## Tuning the film height of CrWO6 (single layer) through the biaxial strain in its plane

The aim of this part of the work was to locate the biaxial strain in its plane for which the film height of CrWO6 (single layer) equals 6.12 Å within a tolerance of 0.01 Å. The calculations were carried out with PBE in VASP. Since runs are possible only at 0, +1, +2 and +3 %, the answer is restricted to these values.

An initial calculation at 0 % yields 6.22 Å. With the first run at the edge of the range giving too high a value, the search could continue in one direction only, and the run at +2 % then gave 6.05 Å. From a linear estimate through the previous two runs, the target should lie at about +1.2 %. The closest setting that can be used is +1 %, and it gives 6.12 Å. This is close enough to the target of 6.12 Å to fall within the tolerance, which ended the search.